**Finding a suitable density among crystals of space group P3m1**

The aim is to find, among 12 crystals of space group P3m1, a crystal whose density is 5.512 g/cm³ to within 0.200 g/cm³. Candidates were calculated one after another using PET-OMat-S+D3(BJ) in UPET 0.3.1. The known mean atomic masses of the candidates are as follows.

```
candidate,mean atomic mass (u)
Bi3Te2Se,160.19
Pt4SeS7,90.31
Ga7InSe7S,74.23
Bi5SbTe7Se2,147.85
ZrPCl,52.55
Mo4Te2Se5S,88.83
ZrHfS4,66.33
ZnCdHgS3,79.09
KNa2Nb3S9,43.49
Ga8TeSe7,77.39
ZrHfSn3Se5S5,78.73
HfTiSe2S2,74.74
```

For crystals of space group P3m1, earlier results indicate that the density is mostly higher where the mean atomic mass is higher. The choice of candidates follows this tendency.

A first calculation on ZrPCl yields 3.838 g/cm³.

As the result falls short of the target, the search moves to a higher mean atomic mass. The next candidate, Mo4Te2Se5S (88.83 u), yields 7.208 g/cm³.

Linear estimate from the last two results: a mean atomic mass of about 70.57 u. The closest remaining candidate is Ga7InSe7S, at 74.23 u. It gives 4.987 g/cm³.

The last two results define a straight line. It reaches the target at a mean atomic mass of about 77.68 u. Among those left, Ga8TeSe7 is closest, at 77.39 u, and gives 5.104 g/cm³.

The value lies below the target. ZnCdHgS3, whose mean atomic mass is higher at 79.09 u, is therefore calculated next and gives 5.606 g/cm³.

The result falls within the tolerance, so this crystal is the one that was looked for, and the search ends after five runs.